# Ba2ZnS3 (Pnma): the biaxial strain in the (001) plane required for a given mean nearest-neighbour distance

For Ba2ZnS3 (Pnma), the biaxial strain in the (001) plane was sought at which the mean nearest-neighbour distance equals 2.6432 Å, within 0.0006 Å. The answer was obtained from PET-OMat-S calculations in UPET. Calculations are restricted to the settings -1.5, -1, -0.5 and 0 %, and no others can be run.

At 0 %, the first run gave 2.6495 Å. The run so far gave a value that is too high, and stretching a crystal usually moves its atoms apart. This points towards −1 %, which was run next and gave 2.6428 Å. This lies within the tolerance, and the search was stopped after two runs. An interpolation between the runs places exactly 2.6432 Å at about −0.940 %.